**The biaxial strain in the (0001) plane at which BN (P6_3/mmc) reaches the wanted mean nearest-neighbour distance**

We looked for the biaxial strain in the (0001) plane that brings the mean nearest-neighbour distance of BN (P6_3/mmc) to 1.4643 Å, with a tolerance of 0.0030 Å, using LDA in SIESTA. Our choice was restricted to the settings we could actually run, which were -2.4, -1.2, 0, +1.2 and +2.4 %.

The run at -2.4 % comes out at 1.4114 Å. Our current value is too low. From physics we expect that stretching a crystal usually moves its atoms apart. Following that, we chose 0 %, and it gave 1.4461 Å. A straight line through the last two runs reaches the target at about +1.3 %. The nearest setting we can use is +1.2 %, and it gives 1.4635 Å. That is within the tolerance, so the search stops here.

Here are all of the runs from this section, listed in the order they were carried out.

```
strain (%)  mean nearest-neighbour distance (Å)
-2.4                                     1.4114
0                                        1.4461
1.2                                      1.4635
```